This section finds, by PBE calculations in VASP, the share of Ge replaced by Si at which the electronic permittivity of Ge2N2O (Imm2) comes within 0.040 of 4.176. Calculations are available only at 0, 25, 50, 75 and 100 %.

Starting at 75 %, the value obtained is 3.526. The value falls short of the target. One run does not show which way to go, so the next is at 50 %, giving 3.715. Right direction, insufficient step. Continuing to 25 % gives 3.935. Since the change was in the right sense but too small, 0 % is tried next, giving 4.191. This is within the tolerance of the target, and the search ends.

Complete list of runs, in order of execution:

| share replaced (%) | electronic relative permittivity |
|---|---|
| 75 | 3.526 |
| 50 | 3.715 |
| 25 | 3.935 |
| 0 | 4.191 |